Adjusting the pressure to reach a set mean nearest-neighbour distance in Ta (bcc)

At which pressure does the mean nearest-neighbour distance of Ta (bcc) come to 2.8654 Å, within 0.0020 Å? This was determined from PBE calculations performed in Quantum ESPRESSO 7.5. Runs are available at 0, 2, 4, 6 and 8 GPa and at no other settings.

An initial calculation at 6 GPa returned 2.8469 Å. It is known that pressure usually brings the atoms closer together. With the current value too low, the search moved to 2 GPa, where the result was 2.8653 Å. The result is within the tolerance, and no further runs were needed. In total the search took two runs.